The formation energy of crystals that contain aluminium and the search for a target value

This part of the report searches 12 crystals that contain aluminium for one with a formation energy of −2.1862 eV/atom, within 0.0800 eV/atom, and the formation energy of each candidate is calculated in turn with PBEsol in VASP 6.6.1. Earlier calculations provide the volume per atom of all the candidates, and these values are collected in the following table.

\begin{tabular}{lrr}
\hline
candidate & structure & volume per atom (Å³) \\
\hline
AlGa3Sb4 & P-43m & 28.7 \\
Li4TaAlO6 & Amm2 & 10.5 \\
Al4CdSnO8 & C2/m & 11.1 \\
Al2GaPN2 & Cm & 13.4 \\
Ti2Al8NiCu & P4/mmm & 18.0 \\
AlPb2PS6 & Fm-3m & 19.6 \\
Al3Ga3PN5 & P3m1 & 12.2 \\
TiAl2Pd3 & P-3m1 & 14.5 \\
ScAl2SiNO & R-3m & 13.4 \\
TiAl4CoNi2 & Pm & 13.9 \\
HfTiAl4C5 & R3m & 11.3 \\
Al3PN2 & Cmc2\_1 & 13.0 \\
\hline
\end{tabular}

Earlier results for crystals that contain aluminium show that those with a larger volume per atom mostly also have a higher formation energy, and this trend was used to guide the choice of candidates.

The first candidate is Al3PN2, whose formation energy comes out as −1.0838 eV/atom.

Since the result is too high, I chose a crystal with a smaller volume per atom next, namely Li4TaAlO6 (10.5 Å³), and it gives −2.5356 eV/atom.

According to a straight line through the last two results, a volume per atom of about 11.1 Å³ should meet the target. The closest of the remaining crystals is Al4CdSnO8, with 11.1 Å³, which gives −2.2250 eV/atom.

This is close enough to the target of −2.1862 eV/atom, so this crystal is the one that was sought, found after three runs.